The task is to find a crystal with a band gap of 0.6 eV, within 0.1 eV, among 13 crystals of four elements. Calculations run one by one with SCAN in GPAW 26.7.0. The crystal structures were relaxed beforehand with PBEsol.

Known mean atomic mass of each candidate:

<table>
<tr><th>candidate</th><th>mean atomic mass (u)</th></tr>
<tr><td>Sc4AlGaN6 (P4/mmm)</td><td>30</td></tr>
<tr><td>AlAgSeS (I2_12_12_1)</td><td>61</td></tr>
<tr><td>AlBPN (P3m1)</td><td>21</td></tr>
<tr><td>AlGaW4C2 (P-6m2)</td><td>107</td></tr>
<tr><td>ZrSi5Ge3C3 (P3m1)</td><td>40</td></tr>
<tr><td>Zn4CdSe4S (Imm2)</td><td>72</td></tr>
<tr><td>AlGaSbP (P3m1)</td><td>62</td></tr>
<tr><td>Y2AlGaO6 (R-3)</td><td>37</td></tr>
<tr><td>AlGaIn2As4 (P3m1)</td><td>78</td></tr>
<tr><td>LaAl2BiO6 (R32)</td><td>50</td></tr>
<tr><td>Ga2In4As3P3 (Cm)</td><td>76</td></tr>
<tr><td>Cs2AgSbCl6 (Fm-3m)</td><td>71</td></tr>
<tr><td>Si2Ge4SnPb (P3m1)</td><td>84</td></tr>
</table>

For crystals of four elements, earlier results link mean atomic mass and band gap. A higher mean atomic mass mostly means a smaller band gap. The next candidate is chosen on that basis.

Si2Ge4SnPb is calculated first. It gives 0.0 eV. The value is too low, so the search moves to a lower mean atomic mass. Ga2In4As3P3 has 76 u, and its result is 0.6 eV. This crystal fits. The search is complete after two runs.